Task: find the biaxial strain in the (100) plane at which the band gap of BaCl2 (Pnma) reaches 4.956 eV, within 0.007 eV. Each trial is a PBEsol calculation in FLEUR MaX-R8.1. You may choose from -0.75, 0, +0.75 and +1.5 %, and no other settings are possible.

We start at -0.75 % and obtain 4.824 eV. Since the starting setting was an extreme one and its result came out too low, the search can only move in one direction. Trying +0.75 % gives 4.917 eV. Taking a straight line through the last two points, the target falls at about +1.38 %. Running at the nearest setting, +1.5 %, gives 4.958 eV. That is close enough to 4.956 eV to lie within the tolerance, so the search stops after three runs.